Minimum direct gap of AlBi3O6 (R3) as a function of biaxial strain in the (0001) plane

Target: a minimum direct gap of 2.623 eV (within 0.010 eV) for AlBi3O6 (R3). The biaxial strain in the (0001) plane is varied and each setting is calculated with WC in SIESTA. The crystal structures were relaxed beforehand with PBE. The entries for this crystal cover -3, -1.5, 0, +1.5 and +3 % and no other settings.

First run: 0 %, giving 2.464 eV. The value lies below the target, and a probe at -1.5 % follows to find the direction. It returns 2.587 eV. The change was in the right direction but too small. A run further on, at -3 %, gives 2.617 eV. This satisfies the tolerance. No more settings are tried.